Which biaxial strain in the (100) plane gives Fe2C (Pnnm) a net spin moment per atom of 1.069 μB, within 0.005 μB? To find out, we calculate the net spin moment per atom with BLYP in VASP 6.6.1 at several settings. The crystal structures used here had been relaxed beforehand with PBEsol. Only the settings -1.5, 0, +1.5 and +3 % are open to calculation, and no values in between can be tried.

We begin at +1.5 % and obtain 1.034 μB.
This is too low, and a single run does not tell us which way to go. A second run at +3 % gives 1.069 μB.
That is close enough to the target of 1.069 μB, so we stop.